Among 10 crystals that contain indium, one with an elastic constant C33 of 98 GPa is sought. The tolerance is 7 GPa. Candidates are calculated one after another with PBE in VASP 6.6.1.

Earlier calculations give the volume per atom for every candidate. They are listed below.

```
candidate     structure  volume per atom (Å³)
ZnAlInS4            R3m                  20.9
Al2InAs3           P3m1                  25.4
InAs           wurtzite                  29.6
LaIn2N3           P-3m1                  14.8
In5Sb3As2         I-4m2                  33.7
AlInSbP            P3m1                  28.0
AlInCu2O4         P-3m1                  12.2
Ga2In3Sb2As3        R3m                  29.9
In3I2Br           P-6m2                  41.6
ScInO3              R32                  12.6
```

The choice of candidates is guided by earlier results. For crystals that contain indium, those with a larger volume per atom mostly have a lower elastic constant C33. The first run is for ScInO3. It gives 225 GPa. Too high a value calls for a larger volume per atom. The next candidate is Al2InAs3, at 25.4 Å³. The result is 121 GPa. A linear estimate from the last two results gives a volume per atom of about 28.2 Å³. The closest remaining candidate is AlInSbP, with 28.0 Å³. Its result is 112 GPa. A straight line through the last two results puts the target at a volume per atom of about 32.0 Å³. Among the remaining candidates, In5Sb3As2 comes nearest, at 33.7 Å³. It gives 59 GPa. The straight line through the last two results points to a volume per atom of about 29.5 Å³. The next candidate is InAs, at 29.6 Å³. Its value is 97 GPa. The result matches the target of 98 GPa within the tolerance. The search ends with this crystal.